Calculations with PET-OMat-S in UPET are used to search 13 crystals that contain silver for one with a minimum optical phonon frequency of 81.03 cm⁻¹, within 2.00 cm⁻¹. Only one candidate is calculated at a time.

Earlier calculations give the bulk modulus of the candidates, which is tabulated below.

```
candidate,bulk modulus (GPa)
LiIn2AgS4 (I-4),43
Ag2GeTe3 (Cmc2_1),39
Ti2Al2Cu3Ag (Pm),118
AgPt7 (Fm-3m),224
Al2NiAg (P-6m2),96
Ag2AuPd (P-6m2),116
NiCu2Ag (R-3m),136
AgSbS2 (R3m),54
NiCuAg (P3m1),135
Li2NiAg4Pt (R-3m),88
Ti2AlAg (P4/mmm),107
Ni2AgTe4 (spinel),61
Zn3Ag3Ge2 (Pmm2),74
```

Earlier results for crystals that contain silver show that those with a higher bulk modulus mostly have a higher minimum optical phonon frequency. This is used to guide the choice of the next candidate. The first candidate is Zn3Ag3Ge2, and its minimum optical phonon frequency is found to be 48.07 cm⁻¹. Since the result falls short of the target, the next candidate should have a higher bulk modulus. NiCu2Ag is chosen (136 GPa), and 62.70 cm⁻¹ is obtained. A straight line through the last two results puts the target at a bulk modulus of about 214 GPa. Of the remaining candidates, AgPt7 comes nearest (224 GPa), and it gives 80.13 cm⁻¹. This crystal is therefore the one sought, and the search is ended.